The task is to find, among 11 crystals that contain iodine, a crystal whose elastic constant C12 is 40.4 GPa within 2.0 GPa. Each candidate is calculated in turn with PET-OMat-S, using UPET. Table: formation energy for each candidate, taken from earlier calculations.

| candidate | formation energy (eV/atom) |
|---|---|
| MnNiPI (P3m1) | −0.115 |
| Na2CaIN (P4/mmm) | −0.652 |
| Cu2PI (R-3m) | 0.138 |
| MnZnPI (P3m1) | −0.090 |
| CuAuI2 (R3m) | −0.132 |
| NaBiPI (R3m) | −0.522 |
| Cs2LuAuI6 (P4/mmm) | −1.251 |
| Cs2SnPbI6 (P4/m) | −1.119 |
| Co2IN (P3m1) | 0.351 |
| Ni8PI (P-4) | 0.093 |
| NaLaPI (P4/mmm) | −1.238 |

Earlier results for crystals that contain iodine show that those with a higher formation energy mostly have a higher elastic constant C12. This guides the choice of the next candidate. First comes Cu2PI, whose elastic constant C12 is 49.5 GPa. This is too high, so the next candidate has a lower formation energy: MnZnPI, at −0.090 eV/atom. It gives 54.6 GPa. The step to MnZnPI went the wrong way, contrary to the rule of thumb. The formation energy is only part of the picture. Since the result exceeds the target, the next candidate should have a lower formation energy. This is CuAuI2 (−0.132 eV/atom), which gives 25.8 GPa. Too low, so we move to a higher formation energy. For MnNiPI, with −0.115 eV/atom, the result is 40.6 GPa. This is the crystal sought. It was found after four runs.